Si3C (R3m): the biaxial strain in the (0001) plane required for a specified strain normal to the plane

To locate the biaxial strain in the (0001) plane giving a strain normal to the plane of 1.8 % (within 0.2 %) for Si3C (R3m), a series of MACE-MPA-0 calculations was run in MACE 0.3.16. The grid of settings comprised -2.4, -1.2, +1.2 and +2.4 % only.

The search began at -1.2 %, where the value was 0.8 %. The run so far had given a value that was too low. The next setting, -2.4 %, was taken on the side indicated because a crystal that is stretched in a plane usually gets thinner across it. It yielded 1.7 %. The value was within the tolerance, and the search was complete after two runs.